### In-plane stress of FeNiPdPt (R3m) as a function of biaxial strain in the (10-10) plane

This entry determines the biaxial strain in the (10-10) plane at which FeNiPdPt (R3m) attains an in-plane stress of −6.673 GPa, within a tolerance of 0.600 GPa. The calculations use PET-OMat-S and were run in UPET 0.3.1. The available settings are restricted to -2, -1, +1 and +2 %, and no intermediate values can be computed.

At −1 %, the starting point, the result is −3.072 GPa. The value obtained so far is too high. Since more stretching needs more tensile stress, the next run is made at −2 %, which gives −6.306 GPa. The result is thus close enough to the target, and the search is complete after two runs.